Matching a wanted Young's modulus within crystals of three elements

Search over 16 crystals of three elements for a Young's modulus of 120.28 GPa, within 10.00 GPa. One MACE-MPA-0 calculation per candidate, run in MACE.

Earlier calculations give the volume per atom of each candidate:

| candidate | structure | volume per atom (Å³) |
|---|---|---|
| Cd4SnS5 | R-3m | 21.634 |
| AlCoCu | P3m1 | 12.179 |
| Al2CuRu | Cmme | 13.534 |
| Fe2Ni3Pt3 | C2/m | 13.260 |
| HgPt2S3 | P-3m1 | 20.351 |
| Y2AgO4 | I4/mmm | 13.679 |
| FeCoB2 | Imma | 7.757 |
| MnGa2Mo | P2_1/m | 14.503 |
| Ni3Cu3Sn2 | P-6m2 | 13.640 |
| Co4NiCu3 | P2 | 11.311 |
| LiInS | P4/mmm | 22.615 |
| CuSnO2 | P4/nmm | 16.474 |
| Zr2MoN3 | I4/mmm | 11.683 |
| AlBN2 | P3m1 | 8.286 |
| Mg3Cu3As4 | P-43m | 20.274 |
| HfWTe8 | P422 | 30.069 |

Earlier results for crystals of three elements show that those with a larger volume per atom mostly have a lower Young's modulus. This guides the choice of the next candidate. The first candidate is Mg3Cu3As4. Its Young's modulus comes out as 55.61 GPa. Too low. CuSnO2, whose volume per atom is 16.474 Å³, is smaller in volume per atom and gives 54.84 GPa. The rule of thumb fails for CuSnO2: its result moved away from the target. So volume per atom is not the only factor. The search goes on. To bring the value up, Al2CuRu is chosen for its smaller volume per atom (13.534 Å³). Result: 160.47 GPa. From the last two results on a straight line, the target lies at about 14.653 Å³ in volume per atom. The run on MnGa2Mo (14.503 Å³) gives 120.68 GPa. This crystal is the one that was looked for, and the search ends.